**Picking a crystal by its mean nearest-neighbour distance among crystals that contain bismuth**

Take 11 crystals that contain bismuth. We're looking for a mean nearest-neighbour distance of 2.01 Å, to within 0.04 Å. We compute one candidate at a time, with MACE-MPA-0 in MACE 0.3.16. Here's the mean atomic mass of each candidate. That part is known already.

```
candidate    structure  mean atomic mass (u)
In2BiP            P3m1                117.40
MgGeBi2          I-42d                128.72
AuBi2Sb2          Aea2                171.69
Sc2BiBrO4       P4/mmm                 55.35
BiSbP2O10          P-1                 39.48
CsTi2BiO6       P4/mmm                 53.36
AgAuBi8           C222                197.67
CuAg2Bi           P3m1                122.07
Hf3Ru3BiAs2         P3                133.06
Ca3VBiO7          I4mm                 41.01
Ge2BiSb3S8        C222                 69.71
```

For crystals that contain bismuth, a higher mean atomic mass mostly goes with a larger mean nearest-neighbour distance. That is what earlier results show. So it guides our choice.

For CsTi2BiO6, the mean nearest-neighbour distance is 2.14 Å. That's our starting point. The value is too high, so we move to a lower mean atomic mass. We take BiSbP2O10 (39.48 u) and get 1.68 Å. Below target. Next is Ca3VBiO7, whose mean atomic mass is higher, at 41.01 u. We get 2.08 Å. So the search ends without a match. From what we have seen, and from the rule we used, the right crystal would have its mean atomic mass between 39.48 u and 41.01 u. No remaining candidate has that. The closest was Ca3VBiO7, with 2.08 Å.